We now ask which of 13 films with (11-20) faces has an ionisation energy of 5.90 eV, within 0.09 eV. The ionisation energy is calculated with HSE06 in VASP, one candidate at a time. Before these calculations, the structures were relaxed with a different method, PBEsol.

The table below summarizes the band gap of each candidate, taken from earlier calculations.

```
candidate          crystal structure                     film  band gap (eV)
SnPb4TeSe4(11-20)                R3m                    4.3 Å           1.85
KZnP(11-20)                        –    8 Å, K at the surface           2.18
ZrSiC2(11-20)                    R3m                    6.6 Å           1.43
Zn3CdHgS5(11-20)                 R3m                    3.9 Å           3.18
Si3Ge(11-20)                    P3m1          3.9 Å, H-capped           3.73
In4AsP3(11-20)                     –  10 Å, As at the surface           1.59
Al3In2P5(11-20)                  R3m                    6.0 Å           1.18
LiScTe2(11-20)                   R3m                    9.2 Å           1.55
MgCdSe2(11-20)                   R3m                    4.3 Å           3.38
ZnCd2Te3(11-20)                 P3m1                    4.5 Å           2.89
Cd2HgSeS2(11-20)                P3m1                    6.3 Å           2.28
AlInP2(11-20)                   P3m1                    6.0 Å           1.82
LiSbTe2(11-20)                  R-3m                    8.5 Å           1.06
```

Earlier results for films with (11-20) faces show that those with a larger band gap mostly have a higher ionisation energy. We use this to guide the choice of candidates.

We begin with SnPb4TeSe4(11-20), which gives 5.00 eV.

This is too low, so we turn to a crystal with a larger band gap: ZnCd2Te3(11-20), whose band gap is 2.89 eV. It gives 5.85 eV.

With this, the target of 5.90 eV is met, and the search among the crystals ends.